A crystal with the wanted effective hole mass among crystals of three elements

Among 10 crystals of three elements, I look for one with an effective hole mass of 0.602 mₑ, within 0.050 mₑ, calculating one candidate at a time with vdW-DF-cx in VASP. The structures come from an earlier relaxation with PBE, not with the method used here. Earlier calculations give the minimum direct gap for each candidate, listed below.

| candidate | structure | minimum direct gap (eV) |
|---|---|---|
| PbTiO3 | P4mm | 2.86 |
| MgGeO2 | C2/m | 2.65 |
| Zn4BeS5 | I-4m2 | 2.35 |
| Mg2Zn3O5 | R3m | 1.31 |
| Al5As2P3 | Imm2 | 1.45 |
| Zn4BeTe5 | I-4m2 | 1.35 |
| K4NaCl5 | C2/m | 5.12 |
| Zn3Te2Se | Cmc2_1 | 0.88 |
| HfSiC2 | P6_3mc | 1.06 |
| MgZnO2 | Cm | 1.89 |

I let earlier results for crystals of three elements guide the choice. In those, the effective hole mass is mostly larger where the minimum direct gap is larger.

First comes HfSiC2. Its effective hole mass is 0.415 mₑ.

Too low, so I move to a larger minimum direct gap. Al5As2P3 has 1.45 eV and comes out at 0.303 mₑ.

Al5As2P3 breaks the rule of thumb and lands further from the target. The minimum direct gap is only part of it. Since the result lies below the target, I pick Zn4BeS5, whose minimum direct gap is larger at 2.35 eV. It gives 0.405 mₑ.

The value is too low. Next is PbTiO3, with a larger minimum direct gap of 2.86 eV, and it gives 0.585 mₑ.

It falls within the tolerance, so this crystal is the one, found after four runs.